Here we search for the biaxial strain in the (001) plane at which the strain normal to the plane of BaSe (rock salt) equals -0.20 % to within 0.04 %, using PBEsol in Quantum ESPRESSO. The workflow supports runs at -1.5, -0.75, +0.75 and +1.5 % and at no other settings.

We start at -1.5 %, which gives 0.42 %. With the value too high at this point, the physics helps: a crystal that is stretched in a plane usually gets thinner across it. Following that, the next setting is -0.75 %, which gave 0.21 %. From a straight line through the two latest points, the target should lie near +0.71 %. At +0.75 %, the nearest available setting, we get -0.21 %. That is inside the tolerance for a target of -0.20 %, so we stop after three runs.